At what biaxial strain in the (10-10) plane does the volume per atom of CoCu (WC type) reach 11.435 Å³, within 0.020 Å³? Calculations with CHGNet 0.3.0 in the chgnet package answer this. The choice of setting is limited to -1.6, -0.8, 0, +0.8 and +1.6 %.

Start at +1.6 %. This gives 11.571 Å³. So far the result is too high. We know that stretching a crystal usually gives it more volume. That points to +0.8 %, which gives 11.484 Å³.

By a linear estimate, the target lies at about +0.35 %. The closest available setting is 0 %, and it gives 11.394 Å³. Between 0 % and +0.8 % there is no further setting to try. Their results enclose 11.435 Å³ but lie outside the tolerance. 0 % comes closest, with 11.394 Å³. Interpolating gives roughly +0.36 %.